I used r2SCAN in the unnamed code to find which of 12 films with (001) faces reaches an ionisation energy of 6.16 eV. The tolerance was 0.10 eV, and each run covered one candidate. Each candidate's mean nearest-neighbour distance is known from earlier calculations, as follows:

```
candidate        crystal structure    film  mean nearest-neighbour distance (Å)
CdO(001)                  P4_2/mnm   3.6 Å                                2.053
SiO2(001)                 P4_12_12   5.3 Å                                1.562
Mg3Zn2O5(001)                 Immm  22.7 Å                                2.079
HfGeO4(001)                 I4_1/a  10.6 Å                                1.827
CO2(001)                  P4_12_12   7.1 Å                                1.316
BaTiS4(001)                   C2/c  13.9 Å                                2.320
LaYO3(001)                    C2/m   5.7 Å                                2.270
TiO2(001)                   rutile  14.6 Å                                1.822
Li2O(001)                     Pnma  14.6 Å                                1.906
LaBiO4(001)                   C2/c   8.3 Å                                2.128
Al2Ga2GeO8(001)               C2/m   7.6 Å                                1.811
GaInO3(001)                   C2/m  17.7 Å                                1.892
```

For films with (001) faces, earlier results link the two properties in opposite directions. Those with a larger mean nearest-neighbour distance mostly have a lower ionisation energy. I picked candidates on that basis.

I started with LaBiO4(001), which gives 5.94 eV. The value is too low. Next came Mg3Zn2O5(001), with a smaller mean nearest-neighbour distance of 2.079 Å. That gives 5.93 eV. The rule of thumb doesn't hold for Mg3Zn2O5(001). Its result moved away from the target, so mean nearest-neighbour distance is not the whole story. Being too low, the result calls for a smaller mean nearest-neighbour distance. CdO(001), with 2.053 Å, gives 6.14 eV. This is the one. The search among the crystals stops here.